Pressure as a route to a target band gap in ZrHf3O8 (Cmmm)

The question is at which pressure the band gap of ZrHf3O8 (Cmmm) reaches 3.49 eV, within 0.01 eV. Calculations with PBEsol in VASP answer it. Calculations are available only at 0, 5, 10 and 15 GPa, so the answer must be chosen from these settings.

A first calculation at 0 GPa yields 3.45 eV.

A value below the target at the extreme first setting leaves only the settings on one side. Of these, 10 GPa comes next and yields 3.54 eV.

From a linear estimate based on the last two runs, the target should lie near 4.4 GPa. The run at 5 GPa, the nearest available setting, gives 3.49 eV.

The target of 3.49 eV is thereby reached within the tolerance, after three runs in total.